Matching a target band gap within crystals that contain lead

Question: which of 10 crystals that contain lead reaches a band gap of 1.138 eV, within 0.070 eV? I compute candidates one by one using PW91 in FLEUR MaX-R8.1. Before these calculations, all structures were relaxed with PBEsol. Each candidate's mean atomic mass is known in advance. The table gives it.

| candidate | structure | mean atomic mass (u) |
|---|---|---|
| PbTiO3 | cubic perovskite | 60.6 |
| BaZr2PbO6 | Pmm2 | 62.3 |
| PbS | rock salt | 119.6 |
| AgPb3 | Cu3Au type | 182.4 |
| Ga2PbH2 | P-3m1 | 69.7 |
| Pb6O | P-31c | 179.9 |
| PbSnS2 | P4/mmm | 97.5 |
| Ta3Nb3Pb2 | Pmm2 | 154.5 |
| Sr2TiPbO6 | I4/m | 52.6 |
| CdPbS2 | P3m1 | 95.9 |

Earlier results for crystals that contain lead show that those with a higher mean atomic mass mostly have a smaller band gap. I use this to guide the choice.

I start with BaZr2PbO6, which gives 3.424 eV. That is too high, so I turn to a crystal with a higher mean atomic mass: Ta3Nb3Pb2, at 154.5 u. It gives 0.000 eV. A straight line through the last two results puts the target at a mean atomic mass of about 123.9 u. Of those left, PbS comes nearest (119.6 u), and it gives 0.311 eV. Too low. I pick CdPbS2, with a lower mean atomic mass of 95.9 u, and get 1.165 eV. This crystal fits the requirement. Search complete.